**Finding the biaxial strain in the (001) plane at which KSc3VP4 (P-43m) reaches a given density**

Consider KSc3VP4 (P-43m). Calculations with LDA in GPAW 26.7.0 are used to find the biaxial strain in the (001) plane at which its density equals 2.487 g/cm³, to within 0.004 g/cm³. In this exercise the calculations can be carried out only at the settings -2.4, -1.2, 0, +1.2 and +2.4 %, so the answer must be chosen from among these values.

Starting at 0 %, we find 2.510 g/cm³.

At this stage the value is too high. It is known that stretching a crystal usually lowers its density, and so the setting +1.2 % should bring the value closer to the target. The run gives 2.489 g/cm³.

Since this is close enough to the target of 2.487 g/cm³, no further runs are needed.